**Matching a target minimum direct gap within a set of crystals of two elements**

We want to find which of 8 crystals of two elements has a minimum direct gap of 4.176 eV, within 0.200 eV. We calculate the minimum direct gap for one candidate at a time with PBE0@PBE in GPAW 26.7.0. We first relax all structures with rev-vdW-DF2 and then carry out the calculations on them. For every candidate, the mean atomic mass is already known. The table shows these values.

```
candidate,mean atomic mass (u)
PbCl2 (Cmce),92.70
GaN (P-6m2),41.87
GaN (P6_3/mmc),41.87
BN (zinc blende),12.41
PbSe (Cmcm),143.09
PbI2 (Cmce),153.67
SnSe (Pnma),98.84
GeF2 (P2_12_12_1),36.88
```

The choice follows a trend from earlier results. In crystals of two elements, the minimum direct gap is mostly smaller when the mean atomic mass is higher.

We begin the search with GeF2. Its minimum direct gap comes out as 6.346 eV. To bring the result down, we look for a crystal with a higher mean atomic mass. PbCl2, at 92.70 u, gives 4.844 eV. With the result above the target, we turn to a higher mean atomic mass. The candidate SnSe has a mean atomic mass of 98.84 u and gives 1.724 eV. The search toward the target of 4.176 eV ends without a match. Based on the results and the rule I follow, the mean atomic mass should lie between 92.70 u and 98.84 u, but none of the candidates I have not yet tried falls there. The closest value belongs to PbCl2: 4.844 eV.